The target is a minimum direct gap of 7.5 eV, within 0.2 eV. There are 15 crystals of three elements to choose from. Each is calculated in turn with PBE0@PBE in GPAW. These calculations start from structures relaxed with a different method, PBEsol.

The mean atomic mass is known for all candidates. It is listed below.

```
candidate,mean atomic mass (u)
MgSnO3 (R32),38
Zn2TeS (P3m1),73
LiClO3 (Pnma),18
K2BrCl (R-3m),48
Si4Ge5Sn (Cm),59
Li4PbO4 (Cmcm),33
Ga5InN6 (P3m1),46
NaMgF3 (Pnma),21
Si2As2O (Cmc2_1),44
Na4PbO4 (P-1),40
GaBP2 (P-4m2),36
TaAlO4 (I4_1md),45
B2SbP (R3m),44
Si3SnO8 (P3),28
Zn6Te5Se (P3m1),92
```

Among crystals of three elements, a higher mean atomic mass mostly goes with a smaller minimum direct gap. This follows from earlier results and guides the search.

TaAlO4 is the first candidate. It gives 5.3 eV.

The result is below the target. The next choice is Si3SnO8, with a lower mean atomic mass of 28 u. It gives 6.1 eV.

This is under the target. Next is LiClO3, with a lower mean atomic mass of 18 u. The result is 7.4 eV.

This crystal meets the target. The search took three runs.